**Mean nearest-neighbour distance of Rb2AgPdF6 (I4/mmm) as a function of strain along [001] under uniaxial stress**

This search determines the strain along [001] under uniaxial stress that gives Rb2AgPdF6 (I4/mmm) a mean nearest-neighbour distance of 2.2656 Å within 0.0002 Å. Each run is a PBEsol calculation in the unnamed code. Results can be obtained for -3, -2, -1 and 0 %, and for no setting in between or beyond.

Starting at 0 %, the result is 2.2687 Å. So far the result is too high. It is known that stretching a crystal usually moves its atoms apart. This points to -1 % as the next setting, and it gives 2.2661 Å.

The previous step did not go far enough, so -3 % is tried next, with the result 2.2588 Å. Since the results at -3 % and -1 % bracket the target, -2 % is chosen next and gives 2.2655 Å. This meets the target within the tolerance. The search ends after four runs.